A wanted lattice parameter c for AlN (wurtzite), reached by changing the pressure

Goal: the pressure at which the lattice parameter c of AlN (wurtzite) reaches 4.9403 Å, within 0.0040 Å. Calculations use PBE in VASP. The available settings are 0, 2, 4 and 8 GPa. No others can be run.

Starting point: 0 GPa. Result: 5.0150 Å. The value so far is too high. It is known that pressure usually shortens the lattice parameters. So the next setting is 4 GPa. It gives 4.9778 Å. By a straight line through the last two results, the target lies near 8.0 GPa. 8 GPa is the closest setting available. It yields 4.9430 Å. The target was 4.9403 Å. This result is within the tolerance. No further runs are needed.